Target band gap 4.659 eV, tolerance 0.200 eV, among 12 crystals of four elements. Calculations one candidate at a time, HISS in the unnamed plane-wave code. Geometries come from an earlier relaxation with HSE06. Listed below, the mean atomic mass of every candidate, known beforehand.

```
candidate    structure  mean atomic mass (u)
MgMnW2O8            P2                  47.9
La2MgMnO6          R-3                  45.3
Ag2GeTeS2         Imm2                  80.0
LaLu3Al4O12      Im-3m                  48.2
Li2HgSiSe4       I-42m                  69.8
Sr2ZnAsP        Cmc2_1                  69.3
La3LuAl4O12      Im-3m                  44.6
Mg2CdHg2Te5       C222                 120.0
Mg2CdSeS2       Cmc2_1                  50.7
Ba2CuP2O8         C2/m                  40.6
Al3AgP2Te2       P-4m2                  63.2
Li2HgSiSe4         I-4                  69.8
```

Among crystals of four elements, those with a higher mean atomic mass have mostly had a smaller band gap in earlier results. The choice follows this trend.

1. Run 1: Ag2GeTeS2. Result 1.391 eV.
2. Being below the target, this result points to a crystal with a lower mean atomic mass. Ba2CuP2O8, whose mean atomic mass is 40.6 u, gives 4.739 eV.

This crystal meets the target within tolerance, found after two runs. End of search.